## Finding a target mean nearest-neighbour distance within crystals of two elements

I look among 12 crystals of two elements for one with a mean nearest-neighbour distance of 2.7079 Å within 0.0500 Å, calculating each candidate in turn with WC in SIESTA.

For all candidates, the mean atomic mass is known in advance:

| candidate | mean atomic mass (u) |
|---|---|
| TiMo4 (Fmmm) | 86.3 |
| Ge3N4 (P6_3/m) | 39.1 |
| SiC (R3m) | 20.0 |
| CuPd (CsCl type) | 85.0 |
| BN (wurtzite) | 12.4 |
| Na2Te (antifluorite) | 57.9 |
| NaSn3 (Cu3Au type) | 94.8 |
| TiC (zinc blende) | 29.9 |
| YN (rock salt) | 51.5 |
| Pd2Pt (Cmcm) | 136.0 |
| CoPd (P4/mmm) | 82.7 |
| LiIn (Fd-3m) | 60.9 |

In earlier results for crystals of two elements, the mean nearest-neighbour distance mostly rises with the mean atomic mass, so a higher mean atomic mass points to a larger mean nearest-neighbour distance. I picked candidates on that basis.

The first candidate is CuPd, with a mean nearest-neighbour distance of 2.5636 Å. Too low, so next comes NaSn3 with a higher mean atomic mass of 94.8 u, giving 3.3340 Å. Drawing a straight line through the last two results, I expect the target at a mean atomic mass of about 86.8 u. TiMo4, with 86.3 u, is nearest and gives 2.7019 Å. This crystal meets the target of 2.7079 Å, which ends the search.